## Finding the biaxial strain in the (001) plane that gives Sb2S3 (C2/m) a chosen density

At which biaxial strain in the (001) plane does the density of Sb2S3 (C2/m) come to 4.768 g/cm³, within 0.010 g/cm³? I used MACE-MPA-0+D3(BJ) calculations in MACE to find out. My runs can be set up at -3, -1.5, 0, +1.5 and +3 % and nowhere else.

I started at -1.5 %, which gives 4.693 g/cm³. So far the value is too low. Since stretching a crystal usually lowers its density, I moved to -3 %, which gives 4.775 g/cm³. The result meets the target of 4.768 g/cm³ within the tolerance, so the search ends after two runs. From an interpolation between the runs, I estimate that exactly 4.768 g/cm³ is reached near -2.87 %.